Target: a minimum direct gap of 0.46 eV within 0.10 eV. Candidates: 12 crystals that contain gallium. Calculations: PBEsol, CP2K, one at a time. The crystal structures were relaxed beforehand with LDA. The table gives the known mean atomic mass of each candidate.

| candidate | structure | mean atomic mass (u) |
|---|---|---|
| Al2Ga2As3P | R3m | 56.1 |
| Al4GaInN6 | P3m1 | 31.4 |
| GaP | wurtzite | 50.3 |
| InGaZnO4 | R3m | 44.8 |
| AlGa4As3P2 | R3m | 59.3 |
| Al3GaAsP3 | R3m | 39.8 |
| AlGaO3 | C2/m | 28.9 |
| Ga2Cu2Se3S | C2 | 66.9 |
| Ga2AsP | P3m1 | 61.3 |
| Al2Ga3P5 | Cm | 41.8 |
| Sc2AlGaO6 | P-6m2 | 28.3 |
| AlGa4P5 | R3m | 46.1 |

Trend for crystals that contain gallium from earlier results: higher mean atomic mass, mostly smaller minimum direct gap. The candidates are chosen accordingly.

1. Starting with GaP, the minimum direct gap comes out as 1.32 eV.
2. Since the last result is too high, the next candidate has a higher mean atomic mass: Ga2AsP, at 61.3 u, giving 0.64 eV.
3. The last two results, joined by a straight line, place the target near a mean atomic mass of 64.2 u. Ga2Cu2Se3S, with 66.9 u, comes nearest and gives 0.30 eV.

After three runs, the search ends without a match. The results and the search rule place the required mean atomic mass between 61.3 u and 66.9 u, and none of the untried candidates falls in that range. The nearest value obtained is Ga2Cu2Se3S's, 0.30 eV.